## Matching a target Fermi velocity within a set of crystals that contain tin

Which of 10 crystals that contain tin has a Fermi velocity of 3.12 ×10⁵ m/s, within 0.30 ×10⁵ m/s? We calculate the Fermi velocity with rSCAN in VASP, one candidate after another.

The following table shows the mean nearest-neighbour distance of each candidate, taken from earlier calculations.

| candidate | mean nearest-neighbour distance (Å) |
|---|---|
| Mg3Sn (Cu3Au type) | 3.1487 |
| GeSn (rock salt) | 2.8717 |
| InCuSnBi (P3m1) | 2.7818 |
| NiAu2Sn (Heusler) | 2.7972 |
| CoAu2Sn (Heusler) | 2.8380 |
| Ni2AuSn (Heusler) | 2.6548 |
| SiGeSn2 (R3m) | 2.5951 |
| Fe3Sn (Fm-3m) | 2.6083 |
| Au2PdSn (Heusler) | 2.8584 |
| TaSn2B (P3m1) | 2.4292 |

The choice follows a trend from earlier results for crystals that contain tin: where the mean nearest-neighbour distance is larger, the Fermi velocity is mostly higher as well.

1. We begin with Au2PdSn, which gives 8.09 ×10⁵ m/s.
2. The value exceeds the target, so we move to Fe3Sn, whose mean nearest-neighbour distance of 2.6083 Å is smaller. It gives 3.09 ×10⁵ m/s.

The value lies within the tolerance, so this is the crystal in question and no further candidates need checking.